# A search of crystals of space group Amm2 that contain phosphorus for a specified longitudinal speed of sound

The task was to identify which of 14 crystals of space group Amm2 that contain phosphorus has a longitudinal speed of sound of 4.126 km/s within 0.100 km/s. The longitudinal speed of sound was computed successively for individual candidates with PET-OMAD-S in UPET. The following table gives the mean nearest-neighbour distance of the candidates, taken from earlier calculations.

| candidate | mean nearest-neighbour distance (Å) |
|---|---|
| Al4AsP3 | 2.378 |
| MoPN3 | 1.710 |
| Al2Ga2Sb3P | 2.519 |
| Ga4Sb3P | 2.506 |
| Al2In2SbAs2P | 2.503 |
| K5PS4Cl2 | 2.644 |
| K4Ag2AsP | 2.898 |
| Al3GaSb3P | 2.524 |
| Al4As3P | 2.416 |
| Al2In2SbP3 | 2.462 |
| Ga2In2SbP3 | 2.458 |
| Al4BiP3 | 2.412 |
| Al4Sb3P | 2.525 |
| AlIn3Sb2P2 | 2.559 |

For crystals of space group Amm2 that contain phosphorus, earlier results indicate that the longitudinal speed of sound is mostly lower where the mean nearest-neighbour distance is larger. The search made use of this relation.

1. The first candidate, Ga2In2SbP3, gives a longitudinal speed of sound of 4.549 km/s.
2. Since the result is too high, Al4Sb3P, whose mean nearest-neighbour distance is larger at 2.525 Å, was calculated next, giving 4.925 km/s.
3. Contrary to the rule of thumb, the result for Al4Sb3P moved away from the target, indicating that the mean nearest-neighbour distance is not the only factor. To lower the result, we selected a crystal with a larger mean nearest-neighbour distance: K5PS4Cl2, at 2.644 Å. Its calculation yields 3.599 km/s.
4. A straight line through the two most recent results meets the target at a mean nearest-neighbour distance near 2.597 Å. The nearest remaining candidate, AlIn3Sb2P2 with 2.559 Å, gives 4.161 km/s.

With the tolerance met, this crystal is identified as the one sought.